**Screening crystals that contain indium for a given band gap**

To find which of 11 crystals that contain indium has a band gap of 0.916 eV within 0.040 eV, we run AM05 calculations in VASP, one candidate at a time. The mean nearest-neighbour distance of every candidate is already known from earlier calculations. The table below collects these values.

| candidate | mean nearest-neighbour distance (Å) |
|---|---|
| Sc3InN4 (R-3m) | 2.246 |
| In2Ag (P4/mmm) | 2.882 |
| Y2ScInN4 (P2/m) | 2.329 |
| AlInO3 (R3c) | 1.936 |
| InBr (Cmcm) | 2.997 |
| AlGaIn2N4 (Cm) | 1.964 |
| NbInPb2O6 (P4/mmm) | 2.152 |
| HfInN2 (P4/mmm) | 2.283 |
| In2Au (P4/mmm) | 2.869 |
| In3Fe (P4_2/mnm) | 2.594 |
| In2Cu (P4/mmm) | 2.725 |

Looking at earlier results for crystals that contain indium, a larger mean nearest-neighbour distance usually comes with a smaller band gap. The search makes use of this.

The search opens with In2Au, and its band gap is 0.000 eV. The last result is too low, which points to a crystal with a smaller mean nearest-neighbour distance. For Y2ScInN4, with 2.329 Å, we get 0.710 eV. A linear estimate from the last two results points to a mean nearest-neighbour distance near 2.172 Å. The nearest remaining candidate is NbInPb2O6, at 2.152 Å, which yields 0.941 eV. So this crystal is the one sought, found in three runs.